We sought the biaxial strain in the (110) plane at which the density of K2HgO2 (I4/mmm) reached 5.10 g/cm³ to within 0.01 g/cm³, using PBEsol calculations in Quantum ESPRESSO 7.5. Only the settings -3, -2, -1 and 0 % were accessible to the calculations.

A first run at 0 % gave 4.95 g/cm³.

So far the value had been too low. As stretching a crystal usually lowers its density, the search continued at −2 %, where the result was 5.09 g/cm³. This was within the tolerance, and the search ended after two runs.